For HfS2 (CdI2 type), the biaxial strain in the (0001) plane is sought at which the band gap comes to 0.77 eV (within 0.01 eV). Calculations with PBE+D3(BJ) in GPAW 26.7.0 were used for this. Only a fixed set of settings can be used for the runs, namely -3, -2, -1 and 0 %.

At -3 %, a value of 0.55 eV is obtained. The first run was made at an extreme of the available settings, and its result was too low. Only settings on one side therefore remain, so -2 % was tried next. This gave 0.71 eV.

The change was in the right direction but too small, so the next run was made further on, at 0 %. This gives 0.83 eV. The linear estimate based on the last two points is about -1.0 %. Since -1 % is the nearest setting that can be used, it was run next and yields 0.77 eV. This falls within the tolerance, so the search is complete after four runs.